This section determines which biaxial strain in the (11-20) plane brings the band gap of CsGeI3 (R3m) to 0.708 eV within 0.006 eV, using PBEsol in PySCF. Calculations are available only at -1, -0.5, 0, +0.5 and +1 %.

A first calculation at 0 % yields 0.653 eV. The result lies below the target. To find out which way to move, a second run is made at +0.5 %, giving 0.679 eV. A linear estimate from the last two runs places the target near +1.06 %. The closest setting that can be used is +1 %, and it yields 0.707 eV. The run at +1 % gives 0.707 eV, which meets the target of 0.708 eV. The search took three runs.

The table that follows gives each run from the preceding description in chronological order.

```
strain (%)  band gap (eV)
0                   0.653
0.5                 0.679
1                   0.707
```